Question: at which pressure does the volume per atom of HfNiSi2Ge2 (F222) reach 15.134 Å³, within 0.030 Å³? We answer it with calculations using PBE in VASP 6.6.1. The available settings are 0, 1.5, 3 and 4.5 GPa. There are no runs at any other setting.

At 0 GPa, the result is 15.711 Å³. We know that pressure lowers the volume per atom. With the current value too high, that points to 1.5 GPa, and the run there gives 15.513 Å³. A linear estimate from the last two runs gives about 4.4 GPa. The closest available setting is 4.5 GPa, and it gives 15.149 Å³. That is close enough to 15.134 Å³, within the tolerance, so the search ends after three runs.